### Finding a crystal with a set effective electron mass among crystals of three elements

The search covers 10 crystals of three elements. Target: an effective electron mass of 0.518 mₑ, within 0.020 mₑ. Each candidate is calculated in turn, with LDA in CP2K. The structures were relaxed beforehand with PBEsol.

The minimum direct gap of every candidate is known from earlier calculations. It is listed below.

| candidate | structure | minimum direct gap (eV) |
|---|---|---|
| AlPO4 | P3_121 | 5.609 |
| Sc3In2N5 | I4/mmm | 0.456 |
| Ga3In2N5 | C2 | 0.680 |
| Mg2Zn3O5 | I-4m2 | 1.286 |
| Zn3SeS2 | P31m | 1.590 |
| ZnSiN2 | Pna2_1 | 3.850 |
| AlAsO4 | P3_121 | 3.952 |
| ZnIn2S4 | spinel | 1.163 |
| MgIn2S4 | spinel | 1.601 |
| InAsO4 | P3_121 | 2.355 |

Earlier results cover crystals of three elements. In these, the effective electron mass is mostly larger where the minimum direct gap is larger. The search uses this as a guide.

The search starts with MgIn2S4. The result is 0.150 mₑ. The result falls short of the target. So the search moves to a larger minimum direct gap, picking AlPO4 (5.609 eV). The result is 0.523 mₑ. This is the crystal sought. The search ends.